This search determined the biaxial strain in the (100) plane at which the strain normal to the plane of Ba2HfTiO6 (P4/mmm) equalled 0.423 % within 0.090 %, using PBEsol in VASP. The available settings were limited to -1.5, -0.75, +0.75 and +1.5 %, and no runs were made at other values.

The search began at +0.75 %, where the calculation gave −0.422 %. −0.75 % was tried next and gave 0.441 %. It had been chosen because the value was too low and because a crystal that is stretched in a plane usually gets thinner across it. The target of 0.423 % was thereby met within the tolerance, and the search ended after two runs.